The question here is at which biaxial strain in its plane the minimum direct gap of Pt4SeS7 (single layer) reaches 1.468 eV, within 0.008 eV, and we answer it with GFN1-xTB calculations in tblite. Keep in mind, though, that runs are possible at 0, +0.5, +1 and +2 % and nowhere in between.

Beginning at 0 %, the result is 1.496 eV.

The first run lay at the limit of the available settings, and its value is too high. Of the settings left, +1 % is taken next. The result is 1.430 eV.

A straight line through the last two runs reaches the target at about +0.42 %. The nearest setting we can use is +0.5 %, and it gives 1.467 eV.

So +0.5 % is the setting we were after, with 1.467 eV against a target of 1.468 eV. That took three runs.